**The minimum direct gap of crystals that contain carbon: a targeted search**

The question addressed here is which of 14 crystals that contain carbon reaches a minimum direct gap of 3.311 eV, allowing a deviation of 0.100 eV. Candidates were calculated singly with PBE in CP2K. All calculations start from structures relaxed with PBEsol. The following table gives the previously known mean atomic mass for every candidate.

```
candidate   structure  mean atomic mass (u)
SnC              P3m1                 65.36
Ge2SnC3          Imm2                 50.00
Pt2GeCO2           Pc                 84.47
TiSiC2             Cm                 24.99
Si2SnC3          P3m1                 35.15
Ag2SiSnCO7     P2_1/m                 40.54
Si2GeC3          P3m1                 27.47
HfSi5C6          P3m1                 32.58
KLaC2O6          C2/m                 29.80
MgCO3            R-3c                 16.86
ScAlTeC           R3m                 52.89
SiSnC2           P3m1                 42.70
SiC4             R-3m                 15.23
Si6GeC7           R3m                 23.23
```

Within crystals that contain carbon, the mean atomic mass and the minimum direct gap have mostly moved in opposite directions in earlier results, those with a higher mean atomic mass having a smaller minimum direct gap. The next candidate is chosen accordingly.

A first calculation on Pt2GeCO2 yields 0.708 eV. The next candidate is Ge2SnC3, selected for its lower mean atomic mass of 50.00 u, since the previous value was too low. Its result is 1.625 eV. To raise the result, a candidate with a lower mean atomic mass is needed. Si2GeC3, at 27.47 u, gives 3.256 eV. This crystal meets the target within the tolerance and is the one sought.